# Locating the strain along [100] under uniaxial stress at which LuTaO4 (P2/c) attains a prescribed transverse strain

The question here is at which strain along [100] under uniaxial stress the transverse strain of LuTaO4 (P2/c) reaches -0.298 %, within 0.070 %, and calculations with MACE-MPA-0 in MACE are used to answer it. Runs are possible at no settings other than -1.5, -0.75, +0.75 and +1.5 %, so the question can be answered only to within the spacing of this set.

At -1.5 %, the starting point, the result is 0.668 %. It is known that a crystal that is stretched in one direction usually shrinks across it. With the current value too high, this fixes the side on which the search must continue, and the run with -0.75 % returned 0.329 %. A straight line through the last two runs reaches the target at about +0.64 %. The nearest available setting is +0.75 %, which gives -0.331 %. That is close enough to -0.298 %, so no further run is needed.